Finding the biaxial strain in the (100) plane that gives Cr2AlAs (P2_1) the wanted density of states near the Fermi level

At which biaxial strain in the (100) plane does the density of states near the Fermi level of Cr2AlAs (P2_1) reach 0.914 states/eV per atom, within 0.010 states/eV per atom? I answer this question with PBEsol calculations in GPAW. I can only run the calculation at the following settings: -3, -1.5, 0, +1.5 and +3 %.

A run at -1.5 % comes first, and it yields 0.966 states/eV per atom. That is too high, and a single run does not tell me which way to go, so I make a second run at -3 %. It gives 1.022 states/eV per atom. Fitting a straight line through the two latest runs, I estimate -0.1 %. At 0 %, the closest setting available, the value is 0.914 states/eV per atom. That meets the tolerance, and the search is complete.